Finding the share of S replaced by Se that gives La2S2O (Pnma) a chosen volume per atom

This search looks for the share of S replaced by Se at which the volume per atom of La2S2O (Pnma) equals 24.5 Å³, to within 0.1 Å³. All runs are done with PBEsol in VASP 6.6.1. The search is limited to the settings 0, 12.5, 50, 75 and 100 %, since runs are possible there and nowhere else.

The first run, at 0 %, gives 22.2 Å³. The first result, from a setting at the edge of the range, falls short of the target. What is left lies on one side of that setting. The run with 12.5 % follows, and its result is 22.3 Å³. The target is still ahead in the same direction. The next run is at 75 %. It gives 24.2 Å³. The last step went the right way but not far enough. The next run, further on at 100 %, gives 24.5 Å³. This is within the tolerance, and the search ends after four runs.